**Mean nearest-neighbour distance of Al7GaP8 (R3m) as a function of biaxial strain in the (11-20) plane**

At which biaxial strain in the (11-20) plane does the mean nearest-neighbour distance of Al7GaP8 (R3m) reach 2.379 Å, within 0.001 Å? Calculations with PBEsol in VASP answer this. The available settings are limited to -1, 0, +1 and +2 %.

The search starts at 0 %, which gives 2.366 Å. So far the value was too low. The next setting, +1 %, lies on the side indicated by the fact that stretching a crystal usually moves its atoms apart. Its result was 2.373 Å.

A straight line through the last two runs reaches the target at about +1.9 %. The nearest available setting, +2 %, gives 2.379 Å. This lies within the tolerance of the target, so the search ends.

The complete sequence of runs is given in the following table.

| strain (%) | mean nearest-neighbour distance (Å) |
|---|---|
| 0 | 2.366 |
| 1 | 2.373 |
| 2 | 2.379 |